Goal: find among 9 bismuth-doped crystals one with a change in volume per atom of 0.49 % within 0.05 %. Candidates are calculated one after another using LDA in CP2K.

The following table gives the distance to the site's neighbours of each candidate. All values come from earlier calculations.

```
candidate,crystal structure,defect,mean distance to neighbours (Å)
Si3Ge5Sn2,R3m,"Bi-doped, cell of 30 atoms",2.726
Si,Cmcm,"Bi-doped, cell of 60 atoms",2.633
Sn2SbCl,R-3m,"Bi-doped, cell of 28 atoms",3.062
TiSn3Se8,P-3m1,"Bi-doped, cell of 36 atoms",2.818
Pb4Se3S,R-3m,"Bi-doped, cell of 32 atoms",3.050
GaS,R-3m,"Bi-doped, cell of 52 atoms",2.602
Ge2As2Te5,P-3m1,"Bi-doped, cell of 36 atoms",3.054
SiSn,P3m1,"Bi-doped, cell of 24 atoms",2.821
ZrMo3Te8,Pm,"Bi-doped, cell of 24 atoms",2.902
```

Known trend for bismuth-doped crystals: as distance to the site's neighbours rises, change in volume per atom mostly falls. The choice of candidates follows this.

Bi-doped Si is calculated first. It gives 1.07 %. The value is too high, so the search moves to a larger distance to the site's neighbours. Bi-doped Si3Ge5Sn2 has 2.726 Å, and its result is 3.28 %. The result for Bi-doped Si3Ge5Sn2 moved away from the target, against the rule of thumb. The distance to the site's neighbours is not all that counts. The search goes on. Since the value is too high, the next choice is Bi-doped Sn2SbCl, whose distance to the site's neighbours is larger at 3.062 Å. The result is 0.45 %. This is the crystal that was looked for. The search ends here.